The search looks among 10 films with (100) faces that contain germanium for one with a work function of 4.656 eV, within 0.030 eV. Each candidate is calculated in turn with PBE in GPAW. The following table shows the mean nearest-neighbour distance for each candidate, taken from earlier calculations.

```json
[
  {"candidate": "TiNbSi2Ge2(100)", "crystal structure": "C2", "film": "6.4 Å", "mean nearest-neighbour distance (Å)": 2.5877},
  {"candidate": "LaRhGe3(100)", "crystal structure": "I4mm", "film": "4.5 Å", "mean nearest-neighbour distance (Å)": 2.6340},
  {"candidate": "Re2SiGe(100)", "crystal structure": "P2_1", "film": "9.7 Å", "mean nearest-neighbour distance (Å)": 2.4801},
  {"candidate": "GeAs(100)", "crystal structure": "I4mm", "film": "16.8 Å", "mean nearest-neighbour distance (Å)": 2.5215},
  {"candidate": "Rh3Ge2As(100)", "crystal structure": "–", "film": "9 Å, As at the surface", "mean nearest-neighbour distance (Å)": 2.4511},
  {"candidate": "LaCu2Ge2(100)", "crystal structure": "I4/mmm", "film": "4.2 Å", "mean nearest-neighbour distance (Å)": 2.5699},
  {"candidate": "Ge2Sn3(100)", "crystal structure": "P4/mbm", "film": "8.0 Å", "mean nearest-neighbour distance (Å)": 2.8416},
  {"candidate": "NiPtGe2(100)", "crystal structure": "Pmn2_1", "film": "3.7 Å", "mean nearest-neighbour distance (Å)": 2.4918},
  {"candidate": "Ti2SiGe3(100)", "crystal structure": "C2", "film": "4.3 Å", "mean nearest-neighbour distance (Å)": 2.5773},
  {"candidate": "LaYAlGe2Sn(100)", "crystal structure": "–", "film": "10 Å, La at the surface", "mean nearest-neighbour distance (Å)": 2.8975}
]
```

In films with (100) faces that contain germanium, the mean nearest-neighbour distance and the work function mostly move in opposite directions, as earlier results show. Those with a larger mean nearest-neighbour distance thus tend to have a smaller work function. This guided the search.

The search begins with NiPtGe2(100), which gives 4.899 eV.

This lies above the target. A larger mean nearest-neighbour distance is needed. GeAs(100) has 2.5215 Å and gives 4.788 eV.

By a linear estimate, the target lies at a mean nearest-neighbour distance of about 2.5568 Å. The nearest candidate left is LaCu2Ge2(100) (2.5699 Å). It gives 3.918 eV.

Of the values computed in three runs, the one for GeAs(100) (4.788 eV) came closest. By those results and the search rule, the wanted crystal should have a mean nearest-neighbour distance between 2.5215 Å and 2.5699 Å. No untried candidate falls there, so the search ends without a result.